The study seeks the biaxial strain in the (001) plane at which CdTe (zinc blende) has a density of 5.687 g/cm³, within 0.009 g/cm³. We run r2SCAN in GPAW to find it. Runs are available at -2.4, -1.2, 0, +1.2 and +2.4 % and at no other setting.

The search begins at -2.4 %, which gives 5.793 g/cm³.

The value so far is too high. Since stretching a crystal usually lowers its density, the search moves to 0 %, which gives 5.692 g/cm³. That meets the target of 5.687 g/cm³ within the tolerance, and the search stops after two runs.